Finding the pressure that gives CdF2 (fluorite) the wanted density

At what pressure does the density of CdF2 (fluorite) come to 6.52 g/cm³, to within 0.03 g/cm³? I looked for it with PBEsol, run in Quantum ESPRESSO. The settings available to me are 0, 3, 6, 9 and 12 GPa, and nothing in between.

At 6 GPa, the first result is 6.69 g/cm³. The current value is too high. The relevant fact here is that pressure raises the density. Following it, the next setting is 0 GPa. That run gives 6.37 g/cm³. The linear estimate from the last two runs is about 2.8 GPa. I used 3 GPa, the closest setting, and got 6.54 g/cm³. This one is within the tolerance. The search is finished.

Below are all the runs I just described, in the order they were made.

```
pressure (GPa)	density (g/cm³)
6	6.69
0	6.37
3	6.54
```